Choosing the biaxial strain in the (100) plane that gives ZrHf3Se8 (C2/m) a wanted strain normal to the plane

The task is to find the biaxial strain in the (100) plane that gives ZrHf3Se8 (C2/m) a strain normal to the plane of 0.4 %. The result may differ from the target by 0.1 %. Each run uses r2SCAN+D3(BJ) in VASP. Calculations are available only at -2, -1, +1 and +2 %.

We begin with a run at +1 %. This gives -0.5 %.

The current value is too low. From physics, a crystal that is stretched in a plane usually gets thinner across it. The search therefore moves to -2 %. This run gives 0.9 %.

A straight line through the last two runs reaches the target at about -0.9 %. The nearest available setting is -1 %. It gives 0.4 %.

This value is close enough to 0.4 %. The search ends after three runs.